# Crystals that contain copper screened by maximum zone-centre phonon frequency without LO shift

This search looked among 9 crystals that contain copper for one with a maximum zone-centre phonon frequency without LO shift of 362.1 cm⁻¹, within 9.0 cm⁻¹. Candidates were calculated one after another using PET-OMat-S in UPET.

The following table lists the mean atomic mass of each candidate, which was known before any calculation.

```
candidate	structure	mean atomic mass (u)
CuRu3	Pmm2	92
Ga6CuPt	P-6m2	85
TiGa5Cu2	I4/mmm	65
Al2CoCu	I4/mmm	44
EuCu	CsCl type	108
Al6NiCu2Ru3	Cmmm	54
Zn5NiCu4	P4/mmm	64
Na2LiCuS2	P-6m2	30
Fe2CoCu3Pt2	Pmm2	94
```

For crystals that contain copper, earlier results indicated that the maximum zone-centre phonon frequency without LO shift is mostly lower where the mean atomic mass is higher. This was used to pick candidates. First, Ga6CuPt was calculated, giving 179.4 cm⁻¹. This was too low, so a crystal with a lower mean atomic mass came next: Al2CoCu, with a mean atomic mass of 44 u. It gave 341.2 cm⁻¹. From the last two results, a straight line pointed to a mean atomic mass of about 39 u. The remaining crystal closest to this was Na2LiCuS2, with 30 u. Its result was 490.9 cm⁻¹. The search closed without a result. From the values obtained and the rule that guided the choice of candidates, the mean atomic mass sought lay between 30 u and 44 u. Of the candidates still untried, none fell between these limits. Among the crystals computed, Al2CoCu was closest, at 341.2 cm⁻¹.